We wish to determine the biaxial strain in the (0001) plane that brings the in-plane stress of NiO2 (P-3m1) to -6.5 GPa, to within 0.6 GPa. The calculations are made in UPET with PET-OMAD-S+D3(BJ). Only the settings -1.5, -0.75, +0.75 and +1.5 % are available for the calculations.

To begin with, we try -0.75 %, and the result is -3.1 GPa.
The value so far is too high. We know that more stretching needs more tensile stress, so the next setting to try is -1.5 %. It gives -6.5 GPa.
The result meets the target of -6.5 GPa within the tolerance, and no further runs are needed.